Among 9 crystals that contain magnesium, one with an elastic constant C11 of 285.9 GPa, within 10.0 GPa, was sought. Candidates were calculated one after another with PBEsol in VASP 6.6.1. For reference, the candidates' formation energies from earlier calculations were as follows.

| candidate | structure | formation energy (eV/atom) |
|---|---|---|
| SrMgGe | half-Heusler | -0.441 |
| Mg2HgAs2 | P3m1 | -0.351 |
| Mg5Te4Se | I-4 | -0.895 |
| MgIn4CdO8 | F-43m | -1.744 |
| Mg5HgO6 | P4/mmm | -2.281 |
| Mg2TeSe | I-42d | -1.010 |
| Mg5ZnO6 | P4/mmm | -2.586 |
| MgSe | wurtzite | -1.221 |
| MgZnPI | P3m1 | -0.446 |

The search drew on earlier results for crystals that contain magnesium, in which a higher formation energy mostly coincided with a lower elastic constant C11.

Candidate 1, Mg2TeSe, gave an elastic constant C11 of 52.0 GPa.

Since the value fell short of the target, Mg5ZnO6 was chosen for its lower formation energy of -2.586 eV/atom. Its result was 330.7 GPa.

The last two results, joined by a straight line, pointed to a formation energy of about -2.333 eV/atom. Among the remaining crystals, Mg5HgO6 was closest at -2.281 eV/atom, giving 290.0 GPa.

The match was found here, after three runs.